For GeSb2Te4 (single layer), the film height depends on the biaxial strain in its plane. We look for the setting that gives 11.166 Å, within 0.020 Å, using PBE in VASP. Only a fixed set of settings can be run: 0, +1, +2 and +3 %.

The first run, at +1 %, gives 11.056 Å. This falls short of the target. A single run cannot tell us which way to move, so we add a run at +3 %. It gives 10.857 Å. Drawing a straight line through the last two results, we expect the target near -0.1 %. We run at 0 %, the closest setting available, and obtain 11.160 Å. This meets the target of 11.166 Å within the tolerance. The search took three runs.